The task is to find a crystal with a band gap of 2.39 eV, within 0.10 eV, among 11 crystals that contain oxygen. The band gap of each candidate is computed separately with BLYP in SIESTA.

Values of formation energy for the candidates, known from earlier calculations, are given in the table.

```
candidate	structure	formation energy (eV/atom)
Sr3MgO	Pm-3m	-1.227
SrCaCo2O4	P4/mmm	-2.062
AlGa2In3Cu6O12	P-31m	-1.335
LaGa2BiO6	R3	-2.035
CaZrO3	I4/mcm	-3.507
Ta2O5	Cmmm	-3.078
ZnIn4CdO8	F-43m	-1.525
HfHClO	Pmm2	-1.224
CoAgO2	R-3m	-0.848
Na2TaNbO6	C2	-2.737
IrRu3O8	C2/m	-1.291
```

The choice is guided by a trend seen in earlier results for crystals that contain oxygen: a higher formation energy mostly comes with a smaller band gap. We begin with Na2TaNbO6 and obtain 3.66 eV. The result exceeds the target. We therefore choose LaGa2BiO6, whose formation energy is higher (-2.035 eV/atom), and obtain 2.38 eV. Since this agrees with the target 2.39 eV, the crystal sought has been found.